The task is to pick out, among 12 crystals that contain silicon, one with a minimum direct gap of 0.816 eV, within 0.100 eV. Each candidate is calculated in turn with PBEsol in Quantum ESPRESSO 7.5. What is known beforehand is the mean atomic mass of each crystal, listed in the table below.

```
candidate,structure,mean atomic mass (u)
Si5Ge9,R3m,57
Si3GeO8,Cmmm,24
Si2GeN4,R3m,26
CsKSiF6,F-43m,35
Mg4SiGeO8,F-43m,23
Si3SnC4,Cm,31
Zr2SiPbO8,I-4m2,45
Si2GeN4,P1,26
Ge2SiN4,Imma,33
ZrSiO4,P2_1/m,31
In4SiO8,C2/m,47
NaZnSiHO4,P2_12_12_1,23
```

For crystals that contain silicon, previous calculations show that those with a higher mean atomic mass usually have a smaller minimum direct gap, and the search makes use of this trend.

First in line is Si3GeO8, with a calculated minimum direct gap of 3.874 eV. The value lies above the target. A higher mean atomic mass is needed, and Zr2SiPbO8, with 45 u, gives 2.210 eV. Since the value is above the target, the search moves to a crystal with a higher mean atomic mass, namely Si5Ge9 (57 u), which gives 0.545 eV. Being too low, the result points towards a lower mean atomic mass, so In4SiO8 is tried next. Its mean atomic mass is 47 u, and it yields 1.471 eV. After four runs, the search ends without a match. Judging by the results gathered so far and the rule that steered the search, the crystal we are looking for should have its mean atomic mass somewhere between 47 u and 57 u, yet none of the candidates still untried falls in that window. The nearest result came from Si5Ge9, at 0.545 eV.